We seek, among 11 crystals of two elements, a crystal whose effective hole mass equals 0.35 mₑ to within 0.02 mₑ, calculating the effective hole mass of each candidate in turn with GPAW 26.7.0 using MS2.

The minimum direct gap of each candidate is known from earlier calculations and is listed in the following table.

```json
[
  {"candidate": "CdSe", "structure": "zinc blende", "minimum direct gap (eV)": 0.9},
  {"candidate": "NaCl", "structure": "rock salt", "minimum direct gap (eV)": 6.0},
  {"candidate": "BeSe", "structure": "zinc blende", "minimum direct gap (eV)": 5.2},
  {"candidate": "Na2Te", "structure": "antifluorite", "minimum direct gap (eV)": 2.7},
  {"candidate": "BeTe", "structure": "zinc blende", "minimum direct gap (eV)": 4.1},
  {"candidate": "ZnTe", "structure": "zinc blende", "minimum direct gap (eV)": 1.6},
  {"candidate": "TlBr", "structure": "CsCl type", "minimum direct gap (eV)": 1.9},
  {"candidate": "CaSe", "structure": "rock salt", "minimum direct gap (eV)": 3.5},
  {"candidate": "GeSe2", "structure": "P3_121", "minimum direct gap (eV)": 1.6},
  {"candidate": "GaAs", "structure": "zinc blende", "minimum direct gap (eV)": 0.8},
  {"candidate": "Li2Te", "structure": "antifluorite", "minimum direct gap (eV)": 3.9}
]
```

For crystals of two elements, earlier results show that the minimum direct gap and the effective hole mass mostly rise together, with a larger minimum direct gap usually coinciding with a larger effective hole mass, and the search made use of this.

Beginning with ZnTe, one obtains an effective hole mass of 0.21 mₑ.

The value lies below the target, which points to a candidate whose minimum direct gap is larger. For TlBr, with 1.9 eV, the result is 0.35 mₑ.

This crystal is therefore the one that was sought, and the search ended there.